The band gap of Mg4Ga2O7 (P6_3/mmc) is to be brought to 5.12 eV, with a tolerance of 0.03 eV, by varying the pressure. All values are obtained from PBE0@PBE calculations in GPAW 26.7.0. The calculations were performed on structures previously relaxed with PBEsol. Only a limited set of settings is available for the calculations, namely 0, 4, 8 and 16 GPa.

A first run is made at 0 GPa, and a value of 4.84 eV is obtained. The first run was made at the extreme setting, and the value obtained is too low. Only settings on one side remain, so 8 GPa is taken next. It gives 5.17 eV. As the target lies between the outcomes at 0 GPa and 8 GPa, the next run is placed at 4 GPa. This yields 5.04 eV. The search is ended without success. Although 5.12 eV is bracketed by the results for 4 GPa and 8 GPa, both lie outside the tolerance. The best available setting is 8 GPa, with 5.17 eV, while interpolation suggests that the target would be reached at about 6.5 GPa.

In the table that follows, the runs are reproduced in the sequence in which they were carried out.

```
pressure (GPa)  band gap (eV)
0                        4.84
8                        5.17
4                        5.04
```